We look for the pressure that gives NiIrRu2 (P2/m) a volume per atom of 12.233 Å³, to within 0.060 Å³. Each run is an LDA calculation in SIESTA 5.4.2. For this search, the available settings are 0, 5, 10 and 20 GPa. Values in between cannot be calculated.

The search begins at 0 GPa, with a result of 12.692 Å³. Here the result is too high. It is known that pressure lowers the volume per atom. Following this, we try 5 GPa. It yields 12.512 Å³. The linear estimate from the last two runs is 12.8 GPa. Nearest to that is 10 GPa, which gives 12.351 Å³. That step went the right way, but not far enough. So 20 GPa, further on, comes next. It gives 12.057 Å³. So no available setting works. The neighbours 10 GPa and 20 GPa bracket 12.233 Å³, but both results fall outside the tolerance. 10 GPa is closest, with 12.351 Å³. A straight line through the two results meets the target at roughly 14.0 GPa.